Locating a crystal with a specified maximum atomic spin moment among crystals that contain manganese

This workflow searches 9 crystals that contain manganese for a maximum atomic spin moment of 1.145 μB, accepting results within 0.100 μB. Each candidate is calculated in turn with PBEsol in Quantum ESPRESSO. For reference, the table below lists the volume per atom of every candidate, taken from earlier calculations.

\begin{tabular}{lrr}
\hline
candidate & structure & volume per atom (Å³) \\
\hline
Mn3Zn4Fe & P4/mmm & 12.49 \\
Mn3NCl3 & Pm-3m & 16.03 \\
KMnCu3S4 & P-43m & 20.19 \\
MnNi2Ge & Heusler & 11.67 \\
MnCrB7C & Pm & 7.06 \\
MnHgSeS & P3m1 & 24.93 \\
MnAuP & P-62m & 15.18 \\
TaMnSi & P-62m & 13.31 \\
MnN & wurtzite & 9.49 \\
\hline
\end{tabular}

Earlier results for crystals that contain manganese show that those with a larger volume per atom mostly have a larger maximum atomic spin moment, and this guides the choice of the next candidate. The search starts with MnNi2Ge. Its maximum atomic spin moment comes out at 3.247 μB. The result lies above the target. We therefore move to a smaller volume per atom and try MnCrB7C (7.06 Å³), which gives 0.460 μB. Drawing a straight line through the two most recent results points to a volume per atom near 8.19 Å³. We therefore try MnN (9.49 Å³) and obtain 1.082 μB. With this result inside the tolerance, the crystal sought has been found.